# Matching a target maximum zone-centre phonon frequency without LO shift within crystals that contain gallium

Task: among 9 crystals that contain gallium, find one with a maximum zone-centre phonon frequency without LO shift of 375.34 cm⁻¹, within 20.00 cm⁻¹. I compute one candidate at a time, using PBEsol+D3 in GPAW. I start from the volumes per atom calculated earlier for each candidate.

```json
[
  {"candidate": "LiGaS2", "structure": "R3m", "volume per atom (Å³)": 17.330},
  {"candidate": "Ga2SeS", "structure": "P-6m2", "volume per atom (Å³)": 22.362},
  {"candidate": "GaBP2", "structure": "P3m1", "volume per atom (Å³)": 15.639},
  {"candidate": "GaB2PN2", "structure": "I-4m2", "volume per atom (Å³)": 9.592},
  {"candidate": "GaAlP2", "structure": "P-4m2", "volume per atom (Å³)": 20.282},
  {"candidate": "GaAlSb2", "structure": "P-4m2", "volume per atom (Å³)": 28.430},
  {"candidate": "GaAlAs2", "structure": "P-4m2", "volume per atom (Å³)": 22.629},
  {"candidate": "GaAs", "structure": "rock salt", "volume per atom (Å³)": 18.442},
  {"candidate": "GaBP2", "structure": "R3m", "volume per atom (Å³)": 15.704}
]
```

Among crystals that contain gallium, a larger volume per atom has mostly gone with a lower maximum zone-centre phonon frequency without LO shift in earlier results. This guides my choice. I start with GaBP2 (P3m1). Its maximum zone-centre phonon frequency without LO shift comes out at 713.14 cm⁻¹. Too high. Moving to a larger volume per atom, the next choice is Ga2SeS (22.362 Å³), which yields 356.31 cm⁻¹. That matches 375.34 cm⁻¹, so the search ends here.